We search 11 crystals that contain sodium for a mean nearest-neighbour distance of 2.7416 Å, within 0.0200 Å. Each candidate needs its own calculation. These use PBE in the unnamed plane-wave code. Each candidate comes with a known mean atomic mass. Here are the values.

| candidate | mean atomic mass (u) |
|---|---|
| NaPt4Sb2 (R-3m) | 149.5 |
| Na3CuCl4 (P-43m) | 34.3 |
| Na7InO4 (C2/m) | 28.3 |
| Na2Li4MnCl8 (I4/mmm) | 27.5 |
| NaEuInHg (P4/nmm) | 122.6 |
| Na3WMo2O6 (C2/m) | 45.1 |
| NaBiO2 (P2_1/m) | 66.0 |
| Na3CuBr4 (P-43m) | 56.5 |
| Na2FeO4 (Cmcm) | 23.7 |
| NaSc3HgSbAs3 (R3m) | 78.3 |
| Na6MnCl8 (Fm-3m) | 31.8 |

Earlier results for crystals that contain sodium show a trend. Those with a higher mean atomic mass mostly have a larger mean nearest-neighbour distance. We use this to choose the next candidate.

Na3CuCl4 is calculated first. Its mean nearest-neighbour distance is 2.4964 Å. The result is below the target. The next candidate should have a higher mean atomic mass. We take Na3CuBr4, whose mean atomic mass is 56.5 u. It gives 2.6380 Å. The last two results give a linear estimate. The target should lie at a mean atomic mass of about 72.7 u. Among those left, NaSc3HgSbAs3 is closest at 78.3 u. It yields 2.7300 Å. The result is close enough to the target. This crystal is the answer.